The task: find one of 11 crystals of two elements whose maximum zone-centre phonon frequency without LO shift is 490.6 cm⁻¹, within 5.0 cm⁻¹. We calculate candidates one by one with Tersoff in LAMMPS 22 Jul 2025.

The table gives the known mean atomic mass of each candidate.

```
candidate        mean atomic mass (u)
SiGe7 (Pmm2)                       67
Si7Ge (Pmm2)                       34
Si5Ge (Pmma)                       36
SiGe (R3m)                         50
Si3Ge (R3m)                        39
SiO2 (P4_12_12)                    20
Si3Ge (Fmm2)                       39
Si3Ge2 (C2/m)                      46
Si3Ge (P2/m)                       39
SiGe5 (Imm2)                       65
Si7Ge (P-4m2)                      34
```

We draw on earlier results for crystals of two elements. In these, a higher mean atomic mass mostly means a lower maximum zone-centre phonon frequency without LO shift. That steers the choice. First we calculate SiGe7. We get 423.7 cm⁻¹. Below the target. Next comes SiGe5, with a lower mean atomic mass of 65 u. It gives 427.1 cm⁻¹. The result lies below the target. The next candidate needs a lower mean atomic mass. We take SiGe (50 u) and get 493.8 cm⁻¹. This crystal fits the target of 490.6 cm⁻¹. We end the search here.